## TiO2 (P6_3/mmc): finding the right pressure for a target band gap

Take TiO2 (P6_3/mmc). Which pressure gives it a band gap of 3.840 eV, to within 0.020 eV? We'll find out by running PBEsol+U in SIESTA 5.4.2. We can't pick any setting we like. We can run at 0, 2, 4, 6 and 8 GPa, and only there.

We start at 0 GPa. That gives 3.651 eV. The first run used the extreme setting. Its value came out too low. That leaves one direction. We try 2 GPa and get 3.748 eV. Put a straight line through those two points. The target sits at roughly 3.9 GPa. We run 4 GPa, the nearest setting, and get 3.837 eV. That is inside the tolerance. We end the search after three runs.